The search covers 13 crystals that contain calcium and looks for a maximum zone-centre phonon frequency without LO shift of 197 cm⁻¹ within 8 cm⁻¹. Each candidate is calculated in turn with PET-MAD-S 1.6 in UPET. The following table gives the mean atomic mass of every candidate, known in advance.

```
candidate   structure  mean atomic mass (u)
Ca2SeS          P-6m2                 47.80
CaCu2          I4/mmm                 55.72
SrCaF4         P4/mmm                 33.95
Ca3SbCl3        Pm-3m                 49.76
BaCaPd2Si2       Pmm2                 74.40
CaZn2Si2         Imm2                 45.40
Ca3TeC          Pm-3m                 51.97
CaZrGa2Pb2       Amm2                114.19
CaY         CsCl type                 64.49
Ca2AsCl          P3m1                 47.63
CaAu2SiS4        I222                 73.79
CaLaCd4         F-43m                104.77
CaMg2Bi2        P-3m1                101.33
```

For crystals that contain calcium, the maximum zone-centre phonon frequency without LO shift is mostly lower where the mean atomic mass is higher, according to earlier results. The next candidate is chosen on this basis.

First, CaZn2Si2 is calculated. Its maximum zone-centre phonon frequency without LO shift is 356 cm⁻¹. To lower the result, BaCaPd2Si2 is tried, with a higher mean atomic mass of 74.40 u. It gives 347 cm⁻¹. Too high. A candidate with a higher mean atomic mass is next, CaZrGa2Pb2 (114.19 u), which gives 202 cm⁻¹. This crystal is the one sought, and the search ends.